At which biaxial strain in the (001) plane does the volume per atom of TiW (P2_1/m) come to 15.872 Å³, within a tolerance of 0.010 Å³? To answer this, a series of PBEsol calculations was run in the unnamed code. Calculations are available only at 0, +0.5, +1 and +1.5 %, so the answer can be given only in terms of these settings.

The search begins at +1.5 %, where the calculation yields 15.936 Å³. The value obtained so far is too high, and since stretching a crystal usually gives it more volume, the next run was placed at +1 %, which gave 15.871 Å³. No further calculation is required, as this result already lies within the tolerance. Interpolation between the calculated points places the setting for exactly 15.872 Å³ at about +1.008 %.